Among 12 crystals of space group Cmmm that contain sulfur, a crystal with a density of states near the Fermi level of 0.109 states/eV per atom within 0.020 states/eV per atom is sought. The candidates are calculated one after another with PBE in CP2K 2026.2.

The volume per atom of each candidate, known from earlier calculations, is listed in the following table.

| candidate | volume per atom (Å³) |
|---|---|
| PtRuS4 | 18.3 |
| Ta2S5 | 24.4 |
| NbWS4 | 19.4 |
| TiRuS4 | 18.7 |
| ZrSnS4 | 23.9 |
| AlAsS4 | 19.9 |
| TaSO | 15.4 |
| TiSnS4 | 22.1 |
| HfSnS4 | 23.4 |
| TaAlS4 | 20.0 |
| V2S5 | 22.0 |
| TaAsS4 | 21.6 |

Earlier results indicate that, within crystals of space group Cmmm that contain sulfur, the density of states near the Fermi level mostly falls as the volume per atom rises: those with a larger volume per atom have a lower density of states near the Fermi level. The search was directed on this basis.

1. A value of 0.155 states/eV per atom is found for the first candidate, TaAlS4.
2. The value is too high, and TaAsS4, having a larger volume per atom of 21.6 Å³, is therefore examined. It gives 0.226 states/eV per atom.
3. The rule of thumb is not borne out by TaAsS4, whose result lies further from the target. Factors other than the volume per atom are evidently involved, and further candidates are calculated. To lower the result, a crystal with a larger volume per atom is selected: TiSnS4 (22.1 Å³). Its calculation yields 0.174 states/eV per atom.
4. To lower the result, a crystal with a larger volume per atom is selected: HfSnS4 (23.4 Å³). Its calculation yields 0.102 states/eV per atom.

The target of 0.109 states/eV per atom is reached within the tolerance, and the search was completed after four runs with this crystal.